The task was to determine at which biaxial strain in the (0001) plane NbN (WC type) has a volume per atom of 10.32 Å³ to within 0.04 Å³. I answered it with PBEsol runs in GPAW 26.7.0. In this setup, runs are possible only at -4.5, -3, -1.5 and 0 %.

At 0 %, the first result was 10.59 Å³.

At this point the result is too high. I know that stretching a crystal usually gives it more volume, so the next setting to try is -1.5 %. It gave 10.34 Å³.

The result lies within the tolerance of the target, so no further runs are needed.